Task: among 14 crystals of space group Cm that contain chlorine, find one with a band gap of 2.054 eV ± 0.200 eV. Candidates are calculated one by one with HSE06@PBE in GPAW. Relaxation of the structures had been done with PBE+D3(BJ) in advance.

Already available for all candidates is the mean atomic mass:

```
candidate     mean atomic mass (u)
Br2Cl3F3                        40
Cd3HgBr3Cl5                     80
Ga4N3Cl3                        43
Mg2Br3Cl                        54
AsPN2Cl4                        34
MgPbBr2Cl2                      77
Be2Br3Cl                        49
Mg2BrCl3                        39
SbPN2Cl4                        40
CaMgBr2Cl2                      49
MgHgBr2Cl2                      76
BiSbCl                         122
Be2BrCl3                        34
Zr2CdHgP3Cl3                    69
```

Among crystals of space group Cm that contain chlorine, earlier results indicate that a higher mean atomic mass mostly goes with a smaller band gap. The choice of candidates was guided by this.

Starting with Be2Br3Cl, a band gap of 6.716 eV is obtained.

This is too high, so a crystal with a higher mean atomic mass is taken next: Cd3HgBr3Cl5, with 80 u. It gives 3.519 eV.

Since the result is too high, BiSbCl follows, its mean atomic mass being higher at 122 u. It gives 0.330 eV.

Search closed without a match. From the results so far and the rule used to guide the search, the wanted crystal is expected to have a mean atomic mass between 80 u and 122 u, but none of the untried candidates falls in that range. The closest result was obtained for Cd3HgBr3Cl5, at 3.519 eV. Runs made: three runs.